Calculations with PBEsol in CP2K 2026.2 are run on one candidate at a time to find which of 9 crystals of space group I-4 has a volume per atom of 30.9 Å³, within 1.0 Å³. The mean atomic mass of each candidate is already known and is listed below.

```json
[
  {"candidate": "Zr2HfGeO8", "mean atomic mass (u)": 46.8},
  {"candidate": "HgAl2Se4", "mean atomic mass (u)": 81.5},
  {"candidate": "Al4GaAs5", "mean atomic mass (u)": 55.2},
  {"candidate": "Pb9C", "mean atomic mass (u)": 187.7},
  {"candidate": "YScV2O8", "mean atomic mass (u)": 30.3},
  {"candidate": "Li2AlInTe4", "mean atomic mass (u)": 83.3},
  {"candidate": "LuV2BiO8", "mean atomic mass (u)": 51.2},
  {"candidate": "Au2SnPbTe4", "mean atomic mass (u)": 153.8},
  {"candidate": "Ag2SnPbTe4", "mean atomic mass (u)": 131.5}
]
```

Earlier results for crystals of space group I-4 show that those with a higher mean atomic mass mostly have a larger volume per atom, which guides the choice.

First comes Au2SnPbTe4. Its volume per atom is 36.4 Å³. Too high, so the search moves to a lower mean atomic mass and takes Ag2SnPbTe4, with 131.5 u. The result is 36.9 Å³. Against the rule of thumb, Ag2SnPbTe4 lands further from the target. The mean atomic mass alone does not decide the outcome, and the search goes on. As the value is above the target, Li2AlInTe4 is chosen next for its lower mean atomic mass of 83.3 u. It yields 31.5 Å³. The result is close enough to the target, and the search among crystals stops here.